# Surface energy among films with (111) faces

Among 13 films with (111) faces, one with a surface energy of 1.051 J/m², within 0.070 J/m², was sought. Candidates were calculated one after another with PBEsol, using GPAW. Below, each candidate is listed with its mean nearest-neighbour distance, taken from earlier calculations.

```json
[
  {"candidate": "YGa3(111)", "crystal structure": "Cu3Au type", "film": "12.2 Å", "mean nearest-neighbour distance (Å)": 2.89},
  {"candidate": "Cu3Ag(111)", "crystal structure": "Cu3Au type", "film": "6.4 Å", "mean nearest-neighbour distance (Å)": 2.57},
  {"candidate": "Co3Mo(111)", "crystal structure": "Cu3Au type", "film": "6.1 Å", "mean nearest-neighbour distance (Å)": 2.47},
  {"candidate": "Nb(111)", "crystal structure": "bcc", "film": "3.8 Å", "mean nearest-neighbour distance (Å)": 2.54},
  {"candidate": "LaPd3(111)", "crystal structure": "Cu3Au type", "film": "9.6 Å", "mean nearest-neighbour distance (Å)": 2.85},
  {"candidate": "MnNi3(111)", "crystal structure": "Cu3Au type", "film": "8.1 Å", "mean nearest-neighbour distance (Å)": 2.45},
  {"candidate": "Al3Cu(111)", "crystal structure": "Cu3Au type", "film": "9.0 Å", "mean nearest-neighbour distance (Å)": 2.67},
  {"candidate": "LiCd(111)", "crystal structure": "Fd-3m", "film": "11.5 Å", "mean nearest-neighbour distance (Å)": 2.79},
  {"candidate": "Rh(111)", "crystal structure": "fcc", "film": "6.5 Å", "mean nearest-neighbour distance (Å)": 2.64},
  {"candidate": "FePd3(111)", "crystal structure": "Cu3Au type", "film": "8.8 Å", "mean nearest-neighbour distance (Å)": 2.61},
  {"candidate": "LuIn3(111)", "crystal structure": "Cu3Au type", "film": "10.4 Å", "mean nearest-neighbour distance (Å)": 3.13},
  {"candidate": "Al2Au(111)", "crystal structure": "antifluorite", "film": "13.9 Å", "mean nearest-neighbour distance (Å)": 2.58},
  {"candidate": "Pd3Sn(111)", "crystal structure": "Cu3Au type", "film": "13.8 Å", "mean nearest-neighbour distance (Å)": 2.78}
]
```

For films with (111) faces, earlier results indicated that the surface energy was mostly lower where the mean nearest-neighbour distance was larger. This rule guided the search. The search began with Al2Au(111), which gave 1.198 J/m². A candidate with a larger mean nearest-neighbour distance was needed because the result was too high. FePd3(111), with 2.61 Å, gave 1.741 J/m². For FePd3(111), the result departed from the target in spite of its mean nearest-neighbour distance, so the rule of thumb did not fully hold. Since the value exceeded the target, the next candidate was LiCd(111), with a larger mean nearest-neighbour distance of 2.79 Å. Its result was 1.240 J/m². Taking a linear estimate through the two latest results, the target corresponded to a mean nearest-neighbour distance of about 2.86 Å. LaPd3(111) came nearest with 2.85 Å and gave 1.315 J/m². Against expectation, LaPd3(111) moved the result away from the target, showing that the mean nearest-neighbour distance did not settle the matter. To bring the value down, YGa3(111) was calculated next, its mean nearest-neighbour distance being 2.89 Å and thus larger. The result was 1.052 J/m². The search ended here, since this was the crystal that had been sought.